To find a maximum zone-centre phonon frequency without LO shift of 826.3 cm⁻¹ within 30.0 cm⁻¹ among 13 crystals of three elements, we calculated the candidates one at a time with PET-OMAD-S in UPET 0.3.1. For each candidate, the mean atomic mass is already available:

```
candidate     structure  mean atomic mass (u)
AlInSe2          I4/mcm                    75
Ru4Si3C              R3                    63
TiSiC             I-4m2                    29
TlAsI4             Cmmm                   131
K4Sb3Br3             Cm                    76
NaCuCl2            Amm2                    39
LuVO4          I4_1/amd                    48
YPtAs      half-Heusler                   120
Ga4SbP3             R3m                    62
AlGa3P4            P3m1                    45
Ga2PN               R3m                    46
CuAg11Sn4          Fmm2                   108
ScAlSb2             R3m                    79
```

For crystals of three elements, earlier results point to a rule: a higher mean atomic mass usually means a lower maximum zone-centre phonon frequency without LO shift. That guides the choice of candidates.

First up is Ga2PN. Its maximum zone-centre phonon frequency without LO shift comes out at 560.9 cm⁻¹. The result is below the target, so the next candidate should have a lower mean atomic mass. TiSiC, with 29 u, comes out at 838.9 cm⁻¹. This is the crystal the search was after, found after two runs.